Calculations with r2SCAN in VASP are used to find which of 11 crystals that contain strontium has a volume per atom of 31.582 Å³, within 1.000 Å³. They are made for one candidate at a time. The table below gives the mean atomic mass of each candidate, which is known beforehand.

| candidate | structure | mean atomic mass (u) |
|---|---|---|
| SrBeTe5 | P4/mmm | 104.95 |
| SrRe | R-3m | 136.92 |
| SrCaCl3 | P4mm | 46.81 |
| SrPd2 | cubic Laves | 100.15 |
| KSr2H6 | Fm-3m | 24.49 |
| Sr2Y | cubic Laves | 88.05 |
| SrTe | rock salt | 107.61 |
| SrTlI3 | cubic perovskite | 134.54 |
| SrFeO3 | cubic perovskite | 38.29 |
| RbSrBr3 | cubic perovskite | 82.56 |
| SrNbO3 | cubic perovskite | 45.70 |

The choice is guided by what earlier results show for crystals that contain strontium: a higher mean atomic mass usually comes with a larger volume per atom.

1. The search starts with RbSrBr3. Its volume per atom is 42.046 Å³.
2. To bring the value down, we move to a lower mean atomic mass and take SrCaCl3, at 46.81 u. The calculation gives 32.065 Å³.

This crystal satisfies the search, which ends here after two runs.